Which share of Br replaced by I gives Li4H8Br3ClO4 (Pm) the lattice parameter c we want

What share of Br replaced by I puts the lattice parameter c of Li4H8Br3ClO4 (Pm) at 5.87 Å? Within 0.02 Å is good enough. We try settings one by one with PBEsol in VASP 6.6.1. Runs are possible at 0, 33.3, 66.7 and 100 %. That's the full list.

Start with 100 %. It comes out at 5.92 Å. Too high at the extreme setting. So we can drop that end and look only the other way. 66.7 % is next. The result is 5.86 Å. This one is within the tolerance. So we are finished. It took two runs.